**The biaxial strain in the (100) plane at which MgTi2O5 (Cmcm) attains a prescribed strain normal to the plane**

This section seeks the biaxial strain in the (100) plane for which MgTi2O5 (Cmcm) attains a strain normal to the plane of 1.7 %, allowing a deviation of 0.2 %. The strain normal to the plane is calculated with r2SCAN using VASP. Runs were possible at -2, -1, +1 and +2 % only, and the discussion below is confined to these settings.

As a starting point, the calculation at −1 % gives 0.8 %. At −2 %, the calculation gives 1.6 %. This setting was selected because the preceding value was too low and because a crystal that is stretched in a plane usually gets thinner across it. This is sufficiently close to the target value of 1.7 %, and the search ends here.